The question addressed here is at which biaxial strain in the (0001) plane the mean nearest-neighbour distance of Bi2Sb2Te3Se3 (R3m) comes to 2.989 Å, allowing a deviation of 0.001 Å. Calculations with MACE-MPA-0+D3(BJ), run in MACE 0.3.16, are used to answer it. The settings available for runs are -1, 0, +1 and +2 %, and each run uses exactly one of them.

A first calculation at 0 % returns 2.982 Å. The value so far was too low, and since stretching a crystal usually moves its atoms apart, the search moved to +2 %, which gave 2.997 Å.

Drawing a straight line through the two most recent results puts the target at about +0.9 %. The closest setting that can be used is +1 %, which gives 2.989 Å. That result lies close enough to the target of 2.989 Å, and no further runs were needed.